**A crystal with the wanted formation energy among crystals that contain aluminium**

We go through 12 crystals that contain aluminium one at a time, computing the formation energy with SevenNet-l3i5 in SevenNet, until one lands within 0.10 eV/atom of -1.69 eV/atom. Below, the table gives each candidate with its volume per atom from earlier calculations.

```
candidate  structure  volume per atom (Å³)
Ta3Al4Ni2       C222                15.523
ScAlBi2O6       C2/m                12.847
AlGaCu2O4       P2/m                10.763
AlBN2            R3m                 8.382
LiAl2Cd2      P4/nmm                22.043
AlIrO4        I4_1md                10.112
TiAl6Co6      P6/mmm                12.751
Al2AsP          P3m1                22.045
La2AlGaO6       I4/m                11.604
LaScAl2O6      Fm-3m                10.420
Li2AlGaO4       C2/m                 8.768
MnAlCoNi        P4mm                11.658
```

Within crystals that contain aluminium, earlier results show that a larger volume per atom mostly means a higher formation energy. The search relies on this rule for these crystals only.

We begin the search at LiAl2Cd2, which yields 0.03 eV/atom.

Since the value is too high, we try Ta3Al4Ni2, which has a smaller volume per atom (15.523 Å³). Result: -0.16 eV/atom.

Too high. We pick Li2AlGaO4 with a smaller volume per atom of 8.768 Å³ and obtain -2.34 eV/atom.

Linear estimate: a volume per atom of about 10.782 Å³. Nearest remaining candidate: AlGaCu2O4 (10.763 Å³). Result: -1.70 eV/atom.

This crystal is the one the search looks for, so it stops here.